We search for the thickness of a hydrogen-capped film with (0001) faces that brings the band gap of Si (P6_3/mmc) to 1.50 eV. The tolerance is 0.03 eV. All runs use HSE06@PBE in GPAW. All structures come from an earlier relaxation with PBE. Runs are possible only at 6.4, 9.5, 12.7 and 15.9 Å.

We start at 15.9 Å. The result is 1.24 eV.

The first run sat at the edge of the available settings. Its value came out too low. All remaining candidates lie on one side, and 9.5 Å is next. It yields 1.49 eV.

The tolerance is met, so the search ends. It took two runs in total.